Using LDA in CP2K, I searched for the pressure at which the volume per atom of MoSeS (P-6m2) equals 17.4 Å³, within a tolerance of 0.1 Å³. Runs are possible only at the following settings: 0, 1, 2 and 3 GPa.

The first run, at 0 GPa, gave 18.2 Å³. It is known that pressure lowers the volume per atom. As the value was too high, the next run used 2 GPa, and the result was 17.6 Å³. On a straight line through the two latest runs, the target falls at about 2.7 GPa. The run at 3 GPa, the closest available, gave 17.4 Å³. With this result the target is met within the tolerance, after three runs.